Using VASP with PBEsol, we determine the pressure at which the change in volume per atom of ScAl3 (Cu3Au type) comes to -8.579 %, allowing a tolerance of 0.500 %. Runs are limited to 5, 10, 15 and 20 GPa, and no intermediate settings are available.

At 5 GPa, the starting point, the result is -4.805 %.

A value that is too high at the outermost setting leaves only one direction for the search. The next run therefore used 15 GPa, and the value obtained was -11.891 %.

A linear estimate from the last two results places the target near 10.3 GPa. We therefore run at 10 GPa, the closest available setting, and obtain -8.662 %.

The target value is thus reached within the tolerance, and the search ends at this point.